# Adjusting the biaxial strain in the (0001) plane until Ga2InP3 (P3m1) has the required band gap

The question is which biaxial strain in the (0001) plane gives Ga2InP3 (P3m1) a band gap of 0.895 eV, to within 0.004 eV. I answered it with optB88-vdW calculations in CP2K 2026.2. All structures had been relaxed with r2SCAN before these runs. Runs are only available at -2.25, -1.5, -0.75 and 0 %.

Starting at 0 %: 0.814 eV. The value from the first run, at the edge of the available settings, is too low. That leaves one direction only, and −1.5 % gives 0.883 eV. That moved the right way but too little. At −2.25 % I get 0.894 eV. This is within the tolerance, and the search is done.